For 13 crystals of four elements, the aim was to find one with a band gap of 1.376 eV, within 0.100 eV. The band gap was obtained one candidate at a time, with OFR2 in VASP. Before these calculations, the structures were relaxed with HSE06. The mean atomic mass is already known for every candidate and is listed below:

| candidate | structure | mean atomic mass (u) |
|---|---|---|
| Sc3Al3WO12 | R3 | 31.14 |
| Sc3In3WO12 | R3 | 45.01 |
| Y3Sc2InN6 | C2/m | 46.29 |
| Be2Cd3Se4S | I-4m2 | 70.32 |
| Sc3Ga3WO12 | R3 | 37.89 |
| AlGa3Ag4Te8 | C2 | 105.53 |
| BaTi2PbO6 | Pmm2 | 53.63 |
| AlGa3Ag4S8 | C2 | 57.76 |
| ZnSnAsP | I2_12_12_1 | 72.50 |
| Y3Sc2GaN6 | C2/m | 42.53 |
| ZnGaAgSe3 | Cm | 79.98 |
| ZnPCN | Fdd2 | 30.59 |
| AlGa3Ag4Se8 | C2 | 81.21 |

The candidates were chosen with the help of earlier results for crystals of four elements, in which a higher mean atomic mass mostly goes together with a smaller band gap.

A value of 3.466 eV was obtained for Sc3Ga3WO12, the first candidate. The result exceeded the target, and ZnGaAgSe3, whose mean atomic mass was 79.98 u, was chosen for its higher mean atomic mass. It gave 0.190 eV. From a straight line through the last two results, a mean atomic mass of about 64.74 u would be needed. Be2Cd3Se4S, with 70.32 u, is the closest of those left and gave 1.171 eV. To bring the result up, AlGa3Ag4S8 was taken next, as its mean atomic mass of 57.76 u is lower. It gave 1.352 eV. This agrees with the target of 1.376 eV within the tolerance, and the search was concluded with this crystal. In total, four runs were made.